The question addressed here is what pressure gives TaSi5Ge6 (P-4m2) a mean nearest-neighbour distance of 2.392 Å, within 0.003 Å. It is answered by a sequence of PET-OMat-S calculations in UPET. Calculations are available only at the following settings: 0, 2, 4 and 6 GPa.

A first calculation at 6 GPa returns 2.376 Å. So far the result is too low. It is known that pressure usually brings the atoms closer together. The search therefore moves to 2 GPa, which yields 2.414 Å. A straight line through the last two runs reaches the target at about 4.3 GPa. The nearest available setting is 4 GPa, which gives 2.394 Å. This is close enough to the target of 2.392 Å to satisfy the tolerance. The search therefore ends, having required three runs.